# Screening of crystals of three elements by longitudinal speed of sound

A search was made among 16 crystals of three elements for a longitudinal speed of sound of 7.24 km/s, within 0.20 km/s, with each candidate calculated in turn using PET-OMat-S in UPET.

The following table records the mean nearest-neighbour distance of the candidates, taken from calculations made earlier.

```
candidate              mean nearest-neighbour distance (Å)
FeNi2Ir3 (P3m1)                                       2.53
CoNiB2 (P2_1/m)                                       1.95
TiTaC2 (P4/mmm)                                       2.20
CoCuSi4 (R-3m)                                        2.33
Al4Co3Ni (R3)                                         2.40
CoCu2Sn (Pmmn)                                        2.58
Li2In5Ag (I4/mmm)                                     3.13
TiNiGe (half-Heusler)                                 2.45
CoNiCu2 (P3m1)                                        2.48
TaNb2C3 (C2/m)                                        2.23
LaPd3Pt2 (P6/mmm)                                     2.79
Ti2NiMo (P4/mmm)                                      2.67
Al2Ni3Pt3 (Fmmm)                                      2.62
HfTi2N3 (P-3m1)                                       2.17
Hg2SeS (R-3m)                                         2.83
NbCo2Mo (Cmmm)                                        2.66
```

In earlier results for crystals of three elements, crystals whose mean nearest-neighbour distance was larger mostly had a lower longitudinal speed of sound. Candidates were chosen with this in mind.

1. The first candidate was Ti2NiMo, whose longitudinal speed of sound came out as 5.46 km/s.
2. The value lay below the target, so the search moved to a smaller mean nearest-neighbour distance. For CoCuSi4, with 2.33 Å, the calculation gave 6.20 km/s.
3. As the value fell short of the target, the next candidate was HfTi2N3, whose mean nearest-neighbour distance was smaller at 2.17 Å. The result was 7.29 km/s.

With this result the search was complete, as the crystal met the target.